Sought is a crystal among 10 crystals of three elements whose elastic constant C33 lies within 10 GPa of 59 GPa. Calculations use PET-OMat-S in UPET 0.3.1, one candidate after another.

For each candidate, earlier calculations provide the volume per atom:

<table>
<tr><th>candidate</th><th>structure</th><th>volume per atom (Å³)</th></tr>
<tr><td>SrPbP</td><td>P-6m2</td><td>29.8</td></tr>
<tr><td>In6Sb5As</td><td>P-4m2</td><td>35.3</td></tr>
<tr><td>Sc2AlN3</td><td>I4/mmm</td><td>10.7</td></tr>
<tr><td>Sc2TeSe</td><td>R-3m</td><td>23.1</td></tr>
<tr><td>AgPN2</td><td>I-42d</td><td>11.3</td></tr>
<tr><td>InAgS2</td><td>R-3m</td><td>20.3</td></tr>
<tr><td>Al2Ni7Sn2</td><td>P-6m2</td><td>13.5</td></tr>
<tr><td>YScN2</td><td>P-3m1</td><td>13.1</td></tr>
<tr><td>HfFeO3</td><td>R-3</td><td>12.1</td></tr>
<tr><td>Cr3Al4C6</td><td>R-3m</td><td>10.2</td></tr>
</table>

Since earlier results for crystals of three elements mostly pair a larger volume per atom with a lower elastic constant C33, this trend directs the search. Candidate one, AgPN2, has an elastic constant C33 of 243 GPa. Above the target: a larger volume per atom is needed, and Sc2TeSe, at 23.1 Å³, gives 112 GPa. A straight line through the last two results puts the target at a volume per atom of about 27.9 Å³. Of the crystals left, SrPbP comes nearest (29.8 Å³) and gives 64 GPa. The search therefore ends here, after three runs, with the crystal that reaches 59 GPa.